The question is which of 12 crystals that contain arsenic has a density of 5.1 g/cm³, within 0.1 g/cm³. The density is calculated with SevenNet-l3i5 in SevenNet, one candidate at a time. The following table lists the candidates with the mean atomic mass of each, taken as known.

| candidate | structure | mean atomic mass (u) |
|---|---|---|
| Ga2In3AsP4 | R3m | 68.3 |
| Al2AsP | P3m1 | 40.0 |
| YAsO4 | I4_1/amd | 38.0 |
| AgAsSe2 | R-3m | 85.2 |
| AlGaIn2As4 | P-4m2 | 78.3 |
| ZnSiAs2 | Ama2 | 60.8 |
| V6AlAs | Pm-3 | 50.9 |
| Al2AsN | Cm | 35.7 |
| Ga2InAs3 | P6_3mc | 79.8 |
| PtAs2 | Pa-3 | 115.0 |
| GaAl3As4 | P2/m | 56.3 |
| Zn3AsP | P-6m2 | 60.4 |

The choice is guided by earlier results for crystals that contain arsenic, in which the mean atomic mass and the density mostly rise together. The crystal Zn3AsP comes first, and its density turns out to be 4.9 g/cm³. As the result is too low, the search moves to a higher mean atomic mass and takes Ga2In3AsP4 (68.3 u), which comes out at 4.6 g/cm³. The rule of thumb fails for Ga2In3AsP4, whose result lies further from the target than before. Evidently the mean atomic mass is not the only factor, and the search proceeds. Since the result lies below the target, the next candidate should have a higher mean atomic mass. The crystal AlGaIn2As4, with 78.3 u, gives 4.9 g/cm³. A linear estimate through the previous two points places the target at a mean atomic mass near 85.0 u. Of the untried candidates, AgAsSe2 with 85.2 u lies closest and comes out at 6.4 g/cm³. The last two results, taken on a straight line, point to a mean atomic mass of about 79.2 u, so Ga2InAs3 is chosen, whose mean atomic mass of 79.8 u is closest among those left. It gives 5.1 g/cm³. This result lies within the tolerance, and the crystal is the one sought.